The question is which of 11 crystals of space group Cmcm has a formation energy of -1.42 eV/atom, within 0.08 eV/atom. We calculate the formation energy for one candidate at a time, with PBEsol in VASP. Each candidate is listed below with its mean atomic mass, which is known in advance.

\begin{tabular}{lr}
\hline
candidate & mean atomic mass (u) \\
\hline
K2PdAs2 & 66.89 \\
CoHO2 & 22.98 \\
FeAsO4 & 32.46 \\
RbBF4 & 28.71 \\
Rb2FeO4 & 41.54 \\
Cs2PbS3 & 94.87 \\
ZrTi2N3 & 38.16 \\
CsAu2Br3 & 127.76 \\
Sr2AuN & 96.55 \\
AlW & 105.41 \\
ZnAl2O4 & 26.19 \\
\hline
\end{tabular}

To guide the choice, we rely on a trend seen in earlier results for crystals of space group Cmcm: where the mean atomic mass is higher, the formation energy is mostly higher as well. The first candidate is Cs2PbS3. Its formation energy comes out as -0.74 eV/atom. We are above the target and go to a lower mean atomic mass: the calculation for K2PdAs2, with a mean atomic mass of 66.89 u, yields -0.49 eV/atom. Against expectation, the value for K2PdAs2 moved away from the target. We keep in mind that the mean atomic mass is only a rough guide and carry on. Since we are above the target, we move to a lower mean atomic mass. RbBF4, at 28.71 u, gives -3.04 eV/atom. From a linear estimate through the two most recent results, the target should lie at a mean atomic mass of about 52.97 u. The next candidate is Rb2FeO4, with 41.54 u, and it gives -1.45 eV/atom. This value matches the target of -1.42 eV/atom, so the crystal is the one sought, and we stop here.